The strain along [0001] under uniaxial stress is sought at which the c-axis lattice thermal conductivity at 300 K of YScAlN3 (P3m1) comes to 5.59 W/(m K) (tolerance 0.10 W/(m K)). Method: PET-OMat-S in UPET. The search is restricted to the settings -2, -1, 0, +1 and +2 %.

The first run, at +1 %, gives 6.16 W/(m K). Too high, so a probe at 0 % follows and gives 6.72 W/(m K). A linear estimate puts the target at about +2.0 %, so +2 % is next and gives 5.57 W/(m K). This is within the tolerance of the target, so the search ends.